### Choosing the biaxial strain in the (001) plane for LiMnPO4 (Pnma) to reach a set strain normal to the plane

For LiMnPO4 (Pnma), the aim is a strain normal to the plane of -0.706 % within 0.100 %. The biaxial strain in the (001) plane is varied, and each setting is calculated with PBE in VASP 6.6.1. The calculations are restricted to the following settings: -2.4, -1.2, +1.2 and +2.4 %.

At -2.4 %, the starting point, the result is 1.510 %.

Because a crystal that is stretched in a plane usually gets thinner across it, a result that is too high tells us which side of the range to try next. We therefore choose +1.2 % and obtain -0.675 %. The run at +1.2 % gives -0.675 %, which meets the target of -0.706 %. In total, two runs were needed.